Which biaxial strain in its plane brings the mean nearest-neighbour distance of WMoTe2S2 (single layer) to 2.5449 Å, within 0.0009 Å? Calculations with PBE in VASP can answer this. Please keep in mind that only 0, +1, +2 and +4 % can be computed. Intermediate settings are not accessible.

At 0 %, the calculation gives 2.5359 Å. Because stretching a crystal usually moves its atoms apart, and the current value is too low, the appropriate next step is +1 %. The run there gives 2.5404 Å.

A straight line through the last two runs reaches the target at about +2.0 %. The nearest available setting is +2 %, which gave 2.5451 Å. That is close enough to the target of 2.5449 Å, and the search concludes after three runs.